Search among crystals that contain tin for a given band gap

Among 15 crystals that contain tin, the search is for one with a band gap of 0.9 eV within 0.1 eV, using r2SCAN calculations in VASP, one candidate at a time. Relaxation of the crystal structures had been done beforehand with PBE.

For every candidate, the known mean atomic mass is given in the following table.

| candidate | structure | mean atomic mass (u) |
|---|---|---|
| Cu2AuSn | Heusler | 110.7 |
| SnCO4 | I-4 | 32.5 |
| NaLaSn2O6 | Fm-3m | 49.5 |
| Sr2TiSnO6 | Fm-3m | 43.8 |
| Ni2AuSn | P4/mmm | 108.3 |
| Au3PtSn2Bi2 | P3m1 | 180.2 |
| InSn4 | Ccce | 117.9 |
| Cu3Ag3Sn2 | Pm | 94.0 |
| Zn4Si2GeSnN8 | P1 | 38.8 |
| SrTiSnPbS6 | F-43m | 65.4 |
| Si4GeSnO12 | C2 | 27.5 |
| CuAuSnBi | P3m1 | 147.1 |
| HfSnPb2O6 | P4/mmm | 80.8 |
| HfSnC2 | P3m1 | 80.3 |
| MgSn5O6 | P3m1 | 59.5 |

Among crystals that contain tin, a higher mean atomic mass has mostly gone with a smaller band gap in earlier results. The choice of candidates follows this trend.

The first candidate is Sr2TiSnO6, with a band gap of 3.5 eV. With the result too high, InSn4 is chosen for its higher mean atomic mass of 117.9 u. It yields 0.0 eV. From a linear estimate through the last two results, the target lies near a mean atomic mass of 98.8 u. The closest remaining candidate is Cu3Ag3Sn2, at 94.0 u, which gives 0.0 eV. The value lies below the target, so the search turns to a lower mean atomic mass and takes MgSn5O6, at 59.5 u. This gives 1.0 eV. Its value matches the target of 0.9 eV within the tolerance, so the search ends here.